At what pressure does the lattice parameter a of YTaO4 (P2/c) reach 5.130 Å, within 0.003 Å? This is determined by calculations with PBE in VASP. The runs are restricted to the settings 0, 2.5, 5 and 7.5 GPa. Intermediate values cannot be computed.

The initial run at 0 GPa gives a value of 5.148 Å. The value obtained is too high. Physically, pressure usually shortens the lattice parameters. The search accordingly proceeds to 2.5 GPa, with a result of 5.129 Å. This value meets the tolerance, and no further runs are needed. Interpolating between the runs gives about 2.37 GPa for a value of exactly 5.130 Å.